Task: find which of 11 crystals of space group Cm has a minimum direct gap of 0.584 eV, within 0.080 eV. The minimum direct gap is calculated for one candidate at a time with r2SCAN+D3(BJ) in VASP.

The table lists the volume per atom for each candidate, taken from earlier calculations.

| candidate | volume per atom (Å³) |
|---|---|
| AlIn2SbAs2 | 28.070 |
| ScB7N8 | 9.353 |
| BiSb3Te5Se | 32.501 |
| AlB7N8 | 9.553 |
| Ga4Se3S | 23.790 |
| AlIn7S8 | 25.801 |
| W4SeS7 | 18.294 |
| Mo2TeS3 | 19.884 |
| NaHf2HO5 | 12.377 |
| Ga8Te2Se3S3 | 24.916 |
| GaAlAs2 | 22.513 |

Among crystals of space group Cm, earlier results show that a larger volume per atom mostly goes with a smaller minimum direct gap. This guides the choice of candidates.

1. The search starts with AlIn7S8, whose minimum direct gap comes out as 1.494 eV.
2. This is too high, so the next candidate has a larger volume per atom: BiSb3Te5Se, with 32.501 Å³. It gives 0.322 eV.
3. Too low. A candidate with a smaller volume per atom is next, AlIn2SbAs2 (28.070 Å³), which gives 0.562 eV.

With this crystal the target 0.584 eV is met, and the search ends after three runs.